From 8 crystals that contain lead, a crystal is to be identified whose elastic constant C13 is 79.46 GPa, within 2.00 GPa. The elastic constant C13 is obtained one candidate at a time from PBEsol calculations in the unnamed code.

Earlier calculations give the following values of mean nearest-neighbour distance for the candidates.

```json
[
  {"candidate": "BaPbO2", "structure": "R-3m", "mean nearest-neighbour distance (Å)": 2.2973},
  {"candidate": "CdPbP2", "structure": "I-42d", "mean nearest-neighbour distance (Å)": 2.5654},
  {"candidate": "Mn3Ge2Pb", "structure": "P6/mmm", "mean nearest-neighbour distance (Å)": 2.5027},
  {"candidate": "Ba3Hf2PbO9", "structure": "P4/mmm", "mean nearest-neighbour distance (Å)": 2.2563},
  {"candidate": "CuPbAs", "structure": "P4_2/mmc", "mean nearest-neighbour distance (Å)": 2.4812},
  {"candidate": "CaTi2PbO6", "structure": "P4mm", "mean nearest-neighbour distance (Å)": 1.9859},
  {"candidate": "WPbO4", "structure": "I4_1/a", "mean nearest-neighbour distance (Å)": 1.9249},
  {"candidate": "ZrTiPb2O6", "structure": "P4mm", "mean nearest-neighbour distance (Å)": 2.0622}
]
```

The choice is guided by earlier results for crystals that contain lead: where the mean nearest-neighbour distance is larger, the elastic constant C13 mostly takes a smaller value.

The first candidate is ZrTiPb2O6, whose elastic constant C13 comes out as 83.57 GPa.

Since the value is too high, a candidate with a larger mean nearest-neighbour distance is chosen, namely BaPbO2 (2.2973 Å). The calculation gives 38.58 GPa.

The result lies below the target. The next choice is therefore Ba3Hf2PbO9, whose mean nearest-neighbour distance of 2.2563 Å is smaller. Its result is 78.16 GPa.

The search is thus complete: this crystal meets the requirement within the tolerance.